Among 9 crystals of space group I-4m2, one is sought whose elastic constant C11 lies within 20.00 GPa of 583.89 GPa. Each candidate is calculated in turn with r2SCAN in the unnamed code.

For each candidate, the mean nearest-neighbour distance is already available from previous calculations, as follows.

| candidate | mean nearest-neighbour distance (Å) |
|---|---|
| SrTaNiAs2 | 2.67 |
| HfTi2TaN4 | 2.16 |
| LiIn2BiSe2 | 2.65 |
| AlCuAg2 | 2.73 |
| CaCoNiGe2 | 2.50 |
| Ga3As2P | 2.41 |
| In2CuSbSe2 | 2.58 |
| HfNiRuSi2 | 2.43 |
| Si2Ge3Sn | 2.46 |

Earlier results for crystals of space group I-4m2 show that those with a larger mean nearest-neighbour distance mostly have a lower elastic constant C11. This guides the choice of candidates.

1. AlCuAg2 is calculated first, giving an elastic constant C11 of 120.43 GPa.
2. Too low. Moving to a smaller mean nearest-neighbour distance, the search takes HfTi2TaN4, whose mean nearest-neighbour distance is 2.16 Å, and obtains 661.77 GPa.
3. Since the value lies above the target, Ga3As2P is chosen for its larger mean nearest-neighbour distance of 2.41 Å. Its result is 154.00 GPa.

No crystal was found to meet the target of 583.89 GPa. According to the rule governing the search and the values obtained so far, the required mean nearest-neighbour distance lies between 2.16 Å and 2.41 Å, and none of the untried candidates lies within that span. Closest recorded value: 661.77 GPa, for HfTi2TaN4.